# Selecting from crystals that contain silicon by transverse speed of sound

The aim is to find, among 11 crystals that contain silicon, a crystal whose transverse speed of sound is within 0.07 km/s of 2.66 km/s. Each candidate is calculated in turn with PET-OMat-S in UPET.

For all candidates, the mean atomic mass is known beforehand and listed below.

| candidate | structure | mean atomic mass (u) |
|---|---|---|
| NiSiGe | half-Heusler | 53.14 |
| Hf3NbSi8 | C222 | 71.09 |
| InFe6Si | R-3m | 59.75 |
| Co2NiRuSi8 | C2/m | 41.86 |
| HfSi2GeO8 | Pmmm | 36.27 |
| SiGe | P2_1 | 50.36 |
| CoNiSi2Ge2 | R3m | 53.18 |
| ZrTiTa2Si4 | Pmmm | 76.67 |
| NiPtIr2Si4 | Pm | 93.82 |
| VCoSi | half-Heusler | 45.99 |
| SiSn3Pb2 | Cm | 133.10 |

Among crystals that contain silicon, a higher mean atomic mass has mostly gone with a lower transverse speed of sound in earlier results. The choice is guided by this. The search begins with HfSi2GeO8, with a transverse speed of sound of 4.50 km/s. The value exceeds the target, so NiPtIr2Si4, with a higher mean atomic mass of 93.82 u, comes next and gives 2.84 km/s. Since the result is too high, we turn to a higher mean atomic mass and take SiSn3Pb2 (133.10 u). It gives 1.59 km/s. The search ended with no match. The guiding rule and the results so far place the mean atomic mass of the wanted crystal between 93.82 u and 133.10 u. No untried candidate lies in this interval. Closest result: NiPtIr2Si4, with 2.84 km/s.